Out of 10 crystals of two elements, which one has a band gap of 2.2 eV (within 0.1 eV)? To find out, we calculated the band gap for the candidates one after the other, using HSE06+D3(BJ) in VASP. Before these calculations, the crystal structures had been relaxed with r2SCAN+D3(BJ). For every candidate the mean atomic mass is already known, and we list it here.

```json
[
  {"candidate": "GaTe (zinc blende)", "mean atomic mass (u)": 98.7},
  {"candidate": "As2Se3 (Pnma)", "mean atomic mass (u)": 77.4},
  {"candidate": "SnSe2 (CdI2 type)", "mean atomic mass (u)": 92.2},
  {"candidate": "CO2 (Pbcn)", "mean atomic mass (u)": 14.7},
  {"candidate": "SnTe2 (R-3m)", "mean atomic mass (u)": 124.6},
  {"candidate": "SnS2 (P6_3mc)", "mean atomic mass (u)": 60.9},
  {"candidate": "HfS2 (CdI2 type)", "mean atomic mass (u)": 80.9},
  {"candidate": "Te2C (Cmce)", "mean atomic mass (u)": 89.1},
  {"candidate": "GaTe (P6_3/mmc)", "mean atomic mass (u)": 98.7},
  {"candidate": "AsS (rock salt)", "mean atomic mass (u)": 53.5}
]
```

For crystals of two elements, a higher mean atomic mass usually goes along with a smaller band gap, based on earlier results. This helped us choose the next candidate.

The first candidate is HfS2, and its band gap comes out as 1.9 eV. That falls short of the target. Moving to a lower mean atomic mass, we tried As2Se3 at 77.4 u, which gives 1.3 eV. For As2Se3, the result moved away from the target, against the rule of thumb, so the mean atomic mass is not all that counts. We carried on with the search. Since the value is too low, the next candidate should have a lower mean atomic mass. For SnS2 (60.9 u), the result is 2.2 eV. This crystal fits the target of 2.2 eV, and the search ends after three runs.